Candidates from a set of 10 crystals of four elements are calculated in turn, with PBEsol in VASP 6.6.1, until one has a formation energy within 0.1000 eV/atom of -0.6303 eV/atom.

Earlier calculations provide the following mean nearest-neighbour distance for the candidates.

| candidate | structure | mean nearest-neighbour distance (Å) |
|---|---|---|
| Ag2Pb2TeC | P-6m2 | 2.694 |
| Ga7As2P3N2 | Imm2 | 2.230 |
| ZrTi3Si2Ge2 | Pmm2 | 2.622 |
| NbGaPb2O6 | P4/mmm | 2.109 |
| ZrTi2SnO8 | I-4 | 1.895 |
| BaSrTi2O6 | I4mm | 2.082 |
| NaLaTa2O7 | I-4m2 | 2.033 |
| TiPtSn2Se8 | C2/m | 2.547 |
| MgZnAl4Se8 | F-43m | 2.507 |
| HfTi3Ni4Si4 | P-43m | 2.397 |

For crystals of four elements, earlier results indicate that the formation energy is mostly higher where the mean nearest-neighbour distance is larger. This serves as a guide. The first candidate is BaSrTi2O6. Its formation energy comes out as -3.2440 eV/atom. The value lies below the target. Next comes ZrTi3Si2Ge2, which has a larger mean nearest-neighbour distance, namely 2.622 Å, and gives -0.5620 eV/atom. The search is complete. This crystal is the one that was looked for.